Among 11 crystals of space group Cc, we seek one whose band gap is 1.34 eV, within 0.10 eV. Calculations with LDA in Quantum ESPRESSO check the candidates one at a time. These calculations start from structures that were already relaxed with PBEsol.

One property is known from the start: the mean atomic mass. The table lists it for every candidate.

```
candidate  mean atomic mass (u)
SiO2                       20.0
Ag2PbTe3                  134.3
Ag2GeTe3                  111.9
AlIn2P3                    58.3
Al2InN3                    35.1
SiGeSnN4                   39.4
Au2GeS3                    93.8
MgZn3O4                    35.6
Ge2SiN4                    32.8
LiNbSO2                    32.8
Hf2SiN4                    63.0
```

For crystals of space group Cc, earlier results point one way. When the mean atomic mass is higher, the band gap is mostly smaller. That helps decide which candidate to try.

For Ag2GeTe3, the first candidate, the band gap is 0.00 eV. To bring the value up, we need a lower mean atomic mass. Au2GeS3 has 93.8 u and gives 0.27 eV. A linear estimate points to a mean atomic mass near 22.1 u. The nearest remaining candidate is SiO2, with 20.0 u. Its result is 5.43 eV. The result is above the target. We turn to a crystal with a higher mean atomic mass: AlIn2P3, at 58.3 u. Its result is 1.26 eV. That matches the target of 1.34 eV. The search ends here, after four runs.